Looking for the biaxial strain in the (10-10) plane that puts the density of Mg2Pt3O8 (R-3m) at 8.00 g/cm³ to within 0.02 g/cm³, using PBEsol calculations in VASP. The available settings are limited to 0, +1, +2 and +3 %, and the answer must be sought among these.

We started at 0 % and got 8.31 g/cm³. The value so far is too high. Since stretching a crystal usually lowers its density, the next run uses +1 %, which gives 8.21 g/cm³. Going by a linear estimate, about +3.1 %. The nearest setting is +3 %, giving 8.00 g/cm³. This falls within the tolerance of the target, and the search ends after three runs.

The table below collects the runs above, oldest first.

```
strain (%)  density (g/cm³)
0                      8.31
1                      8.21
3                      8.00
```